### Adjusting shear strain between [100] and [010] to set the mean nearest-neighbour distance of YSc2InN4 (P2/m)

The aim is to find the shear strain between [100] and [010] at which the mean nearest-neighbour distance of YSc2InN4 (P2/m) equals 2.260 Å to within 0.001 Å. Calculations were performed with r2SCAN+D3(BJ) in the unnamed plane-wave code. The computed settings are restricted to 0, +1.5, +3 and +4.5 %.

The first run, at 0 %, gives 2.279 Å. A value that is too high at the very end of the range leaves only the settings on one side to be tried, and the search accordingly moved to +1.5 %, where the result was 2.276 Å.

The value approached the target but did not reach it. The next run, at +3 %, yields 2.269 Å. From a straight line through the previous two runs, the target is expected at about +4.9 %. The next run was therefore made at +4.5 % and gives 2.260 Å. With this result inside the tolerance, the search is complete. It required four runs.